### Target density for TaNbMo2S8 (Imm2): search over biaxial strain in the (010) plane

At which biaxial strain in the (010) plane does the density of TaNbMo2S8 (Imm2) reach 5.92 g/cm³, within 0.01 g/cm³? Calculations with GFN1-xTB in tblite 0.8.0 answer this. Each run must use one of the following settings: -1, 0, +1 and +2 %.

The search starts at 0 % with a result of 5.82 g/cm³. The value is too low, and stretching a crystal usually lowers its density. The next setting is therefore -1 %, with a result of 5.92 g/cm³. That is close enough to 5.92 g/cm³, and no further runs are made.